This search aims to find which of 13 crystals of space group C2/m reaches a band gap of 4.458 eV, to within 0.200 eV. The calculations use revPBE in SIESTA 5.4.2, one crystal after another. Before these calculations, the crystal structures had been relaxed with a different method, PBE.

The mean atomic mass of all candidates is already available and is shown below.

| candidate | mean atomic mass (u) |
|---|---|
| AlGaO3 | 29 |
| CaMnTe2 | 88 |
| Ca4NbBiS8 | 51 |
| La2AlFeO6 | 46 |
| Sc2Ge2O7 | 32 |
| ZnSiO3 | 28 |
| Fe3Ni2Pt | 80 |
| Ca4NbAsS8 | 42 |
| Sc2Si2O7 | 23 |
| TiO2 | 27 |
| YAl3O6 | 27 |
| WMoN2 | 77 |
| NbAlO4 | 31 |

Among crystals of space group C2/m, the mean atomic mass and the band gap tend to move in opposite directions in earlier results, so a higher mean atomic mass points to a smaller band gap. This helps decide where to look.

To start with, NbAlO4 is calculated and gives 3.506 eV.

Being too low, the result points towards a lower mean atomic mass, so Sc2Si2O7 is tried next. Its mean atomic mass is 23 u, and it yields 4.299 eV.

This result is close enough to the target of 4.458 eV, which makes this crystal the one sought.